This search goes through 8 crystals that contain gallium one at a time, calculating the formation energy with revPBE+D3 in SIESTA, until one reaches -1.769 eV/atom within 0.070 eV/atom. Values of volume per atom already calculated for the candidates:

| candidate | structure | volume per atom (Å³) |
|---|---|---|
| AlGaO3 | C2/m | 10.1 |
| GaIn3Sb4 | P-43m | 34.4 |
| Ga4SbP3 | P-43m | 22.9 |
| GaS | P-6m2 | 22.0 |
| Ga4AsP3 | P-43m | 21.5 |
| Ga4GeO8 | C2/m | 11.3 |
| GaIn2Sb3 | I-4m2 | 33.9 |
| Ga2O3 | C2/m | 10.9 |

The choice is steered by earlier results for crystals that contain gallium, in which volume per atom and formation energy mostly rise together, a larger volume per atom going with a higher formation energy.

Starting with GaIn3Sb4: -0.147 eV/atom. Since that is too high, Ga4AsP3 is run next for its smaller volume per atom (21.5 Å³). It gives -0.441 eV/atom. As the result is above the target, the next candidate should have a smaller volume per atom. AlGaO3, at 10.1 Å³, comes out at -2.409 eV/atom. By a linear estimate the target sits at a volume per atom of about 13.8 Å³, so the next candidate is Ga4GeO8, with 11.3 Å³, the nearest of those left. Result: -1.811 eV/atom. That is the one. Four runs in all.